**Searching crystals that contain zinc for a target band gap**

The question here is which of 14 crystals that contain zinc has a band gap of 2.156 eV, within 0.080 eV, with the band gap calculated for one candidate at a time at the PBEsol level in CP2K. The structures had been optimised beforehand with r2SCAN, a different method from that of the present calculations. The table below gives the mean atomic mass of each candidate, which is known beforehand.

| candidate | mean atomic mass (u) |
|---|---|
| MgZn2O3 (Cmc2_1) | 33.84 |
| Zn9Cd (Amm2) | 70.08 |
| ZnO (P6_3mc) | 40.69 |
| ZnCdO2 (Cm) | 52.45 |
| MgZn2CdO4 (R3m) | 41.43 |
| ZnCdO2 (Pmc2_1) | 52.45 |
| BaZn2As2 (I4/mmm) | 83.59 |
| ZnCd3SeS3 (Pm) | 72.22 |
| V2ZnO6 (C2/m) | 29.25 |
| ZnHg3SeS3 (Pm) | 105.29 |
| Zn3SO2 (Cmc2_1) | 43.37 |
| ZnCu2O4 (I4_1/a) | 36.64 |
| Zn2Si2GeO8 (C2/m) | 29.81 |
| MgZn4S5 (R3m) | 44.61 |

Among crystals that contain zinc, earlier results indicate that a higher mean atomic mass mostly goes together with a smaller band gap, which served as a guide in selecting the next candidate. Calculated first, MgZn4S5 has a band gap of 2.033 eV. The value lies below the target, which points to a candidate whose mean atomic mass is lower. For MgZn2CdO4, with 41.43 u, the result is 0.310 eV. Contrary to the guiding rule, the result for MgZn2CdO4 lies further from the target, so factors other than the mean atomic mass also play a part. As the result falls short of the target, the search turns to a crystal with a lower mean atomic mass, namely V2ZnO6 (29.25 u), and obtains 2.188 eV. As this result meets the target within the tolerance, this crystal is the one being looked for, and the search was complete after three runs.